# Band gap of ZnBeGe2N4 (I-4) as a function of pressure

The aim is the pressure at which ZnBeGe2N4 (I-4) has a band gap of 2.986 eV, within 0.009 eV. Runs with r2SCAN+D3(BJ)+SOC in the unnamed plane-wave code are used to find it. Runs are available only at 0, 1.5, 3 and 4.5 GPa.

The first run, at 0 GPa, gives 2.966 eV.

An end-of-range setting was used first. Its value was too low, and only one direction was left open. The next run, at 1.5 GPa, gave 3.010 eV. The target of 2.986 eV falls between the results of the neighbouring settings 0 GPa and 1.5 GPa. No setting lies between them, and neither result is within the tolerance. 0 GPa gives the closest value, 2.966 eV. Linear interpolation estimates the crossing at about 0.7 GPa.